## Biaxial strain in the (100) plane as a means of setting the band gap of Pb2TeSe (Pmc2_1)

For Pb2TeSe (Pmc2_1), the biaxial strain in the (100) plane is sought that yields a band gap of 0.406 eV, with a tolerance of 0.020 eV. Answers are obtained from mBJ calculations carried out with VASP. All calculations were performed on structures previously relaxed at the PBEsol level. The available runs are restricted to settings of -1.5, 0, +1.5 and +3 %.

We begin at 0 %, which gives 0.680 eV.

The first value is above the target, and a single point cannot show the trend. A run at +1.5 % therefore follows, giving 0.746 eV.

The last step went in the wrong direction, so the next run is made on the other side, at −1.5 %. It gives 0.392 eV.

This value lies within the tolerance, and the search therefore ends after three runs.

An interpolation between the calculated points places exactly 0.406 eV at about −1.43 %.